Finding the strain along [100] under uniaxial stress that gives MnFeNi9Pt (Amm2) a chosen volume per atom

The question is which strain along [100] under uniaxial stress brings the volume per atom of MnFeNi9Pt (Amm2) to 11.588 Å³, within 0.008 Å³. Calculations with PET-OMat-S in UPET 0.3.1 answer it. The available settings are 0, +1.5, +3 and +4.5 %. No others can be run.

The search starts at +4.5 %. The result is 11.652 Å³. So far the result is too high. Since stretching a crystal usually gives it more volume, the next setting is +1.5 %. It gave 11.537 Å³.

The linear estimate from the last two runs is about +2.8 %. The closest setting on offer is +3 %. The result is 11.591 Å³. The value falls inside the tolerance. The search took three runs in all.